Finding the right biaxial strain in the (100) plane for a chosen density in VSnSe2S2 (Pm)

For VSnSe2S2 (Pm), the aim is a density of 4.84 g/cm³, within 0.01 g/cm³. The question is what biaxial strain in the (100) plane gets there, and rev-vdW-DF2 calculations in VASP answer it. Here the choice is restricted: a run can be set up at 0, +1.5, +3 and +4.5 %, but nowhere else.

At 0 %, the starting point, the result is 4.94 g/cm³. The result so far is too high, and physics points the way: stretching a crystal usually lowers its density. Moving accordingly to +1.5 % gives 4.87 g/cm³. That was a move in the right direction, only too short. A run further on, at +4.5 %, yields 4.77 g/cm³. A linear estimate puts the target at about +2.4 %. With +3 % as the closest available setting, the calculation returns 4.82 g/cm³. The two neighbouring settings +1.5 % and +3 % straddle the target of 4.84 g/cm³, but neither result is close enough to count. The smaller miss belongs to +3 %, with 4.82 g/cm³. Joining the two results with a straight line puts the target at about +2.4 %.